The aim is to find, among 15 crystals of space group C2, a crystal whose formation energy is -0.501 eV/atom to within 0.070 eV/atom. The formation energy was computed with PBEsol in GPAW, one candidate at a time.

The table below gives the mean nearest-neighbour distance for each candidate, as obtained in earlier calculations.

| candidate | mean nearest-neighbour distance (Å) |
|---|---|
| Hf2SiGe3 | 2.68 |
| CuPt | 2.64 |
| LaScSi2O7 | 1.74 |
| Li2Ga2TeS3 | 2.37 |
| Mo3Si4Ge2 | 2.57 |
| Ti2FeSeS2 | 2.42 |
| Si2GePbO8 | 1.69 |
| SiGe3O8 | 1.71 |
| SnC3O8 | 1.42 |
| Ga3In2As5 | 2.50 |
| TiTa2Si3Ge3 | 2.60 |
| Ge4SnPb | 2.61 |
| Ta3Si2Ge4 | 2.61 |
| Zr2SiGe3 | 2.70 |
| Ge2Se3S | 2.31 |

Earlier results for crystals of space group C2 show that those with a larger mean nearest-neighbour distance mostly have a higher formation energy. We use this to guide the choice of candidates. Starting with Li2Ga2TeS3, we obtain a formation energy of -0.904 eV/atom. This is below the target, so we turned to TiTa2Si3Ge3, whose mean nearest-neighbour distance of 2.60 Å is larger. Its result is -0.496 eV/atom. This crystal therefore meets the requirement, and no further candidates need to be calculated.